The task is to find which of 10 crystals that contain tungsten has a density of states near the Fermi level of 0.468 states/eV per atom, within 0.020 states/eV per atom. The density of states near the Fermi level is calculated for one candidate at a time with r2SCAN in VASP 6.6.1. The crystal structures had been relaxed beforehand with LDA. The following table lists the mean atomic mass, already known, for each candidate.

```
candidate    structure  mean atomic mass (u)
WC         zinc blende                 97.93
TiWSi4            F222                 57.34
TaV2W3            Cmmm                139.06
TiWO4            I-4m2                 49.28
CrWSi4            Cmmm                 58.03
W3Si4Ge2          C2/m                 89.90
Ti3WN4           P-3m1                 47.93
W3Mo              Cmmm                161.87
TaWMoP3           P3m1                 92.28
ReWO6           P4/mmm                 58.26
```

Within crystals that contain tungsten, earlier results associate a higher mean atomic mass mostly with a higher density of states near the Fermi level, which guides the choice. The first candidate is TaWMoP3, with a calculated density of states near the Fermi level of 0.420 states/eV per atom. This is below the target, so a crystal with a higher mean atomic mass is taken next: WC, with a mean atomic mass of 97.93 u. It gives 0.469 states/eV per atom. The result agrees with the target of 0.468 states/eV per atom within the tolerance, and this crystal is therefore the one that was sought.